**Determining the strain along [0001] under uniaxial stress that yields a target minimum direct gap in Zn2TeSe (R3m)**

The aim is to determine the strain along [0001] under uniaxial stress at which the minimum direct gap of Zn2TeSe (R3m) reaches 0.93 eV to within 0.01 eV. The question is addressed through calculations with GLLB-SC in GPAW 26.7.0. The calculations were performed on crystal structures that had first been relaxed with r2SCAN. Runs were possible at 0, +1, +2 and +3 % only, and the discussion below is confined to these settings.

The search begins at 0 %, where the result is 1.12 eV. The value obtained at the extreme setting used first is too high. This leaves only the settings on one side to be examined, beginning with +1 %, for which the calculation gives 1.08 eV. The value moved towards the target but did not reach it. A calculation further along, at +3 %, gives 0.93 eV. The deviation from the target is within the tolerance. The search is accordingly complete after three runs.

The table that follows records each run in turn, from the first to the last.

```
strain (%),minimum direct gap (eV)
0,1.12
1,1.08
3,0.93
```